## Finding the wanted band gap among crystals that contain magnesium

Which of 11 crystals that contain magnesium has a band gap of 3.2 eV, within 0.1 eV? We calculate the band gap for one candidate at a time with PBEsol in Quantum ESPRESSO 7.5. The mean atomic mass of every candidate is already known and is listed below.

| candidate | structure | mean atomic mass (u) |
|---|---|---|
| Mg7Pd3 | Im-3m | 48.9 |
| Mg4Te2SeS | Cm | 57.9 |
| MgHgNF | P3m1 | 64.5 |
| MgTa2O6 | Cmmm | 53.6 |
| Mg2Zn9SnO12 | P31m | 39.5 |
| Mg5CdSe6 | P3m1 | 59.0 |
| MgZnGa2In2O8 | Pm | 41.9 |
| LaMg2Ni9 | R-3m | 59.6 |
| Mg2Sn3O5 | I-4m2 | 48.5 |
| Mg4H7F | Amm2 | 10.3 |
| MgZrAl4N6 | Cm | 25.6 |

The search is guided by earlier results for crystals that contain magnesium: where the mean atomic mass is higher, the band gap is mostly smaller.

1. Starting with MgTa2O6, we get 2.6 eV.
2. This is too low, so the next candidate has a lower mean atomic mass: Mg2Sn3O5, with 48.5 u. It gives 0.0 eV.
3. Mg2Sn3O5 went the wrong way relative to the target. The mean atomic mass does not tell the whole story, so the search continues. Since the value is below the target, the next choice is Mg4H7F, whose mean atomic mass is lower at 10.3 u. The result is 3.7 eV.
4. We need a lower value and therefore a higher mean atomic mass. The next candidate, MgZrAl4N6 (25.6 u), yields 3.3 eV.

The result matches the target of 3.2 eV, so this is the crystal sought. The search ends after four runs.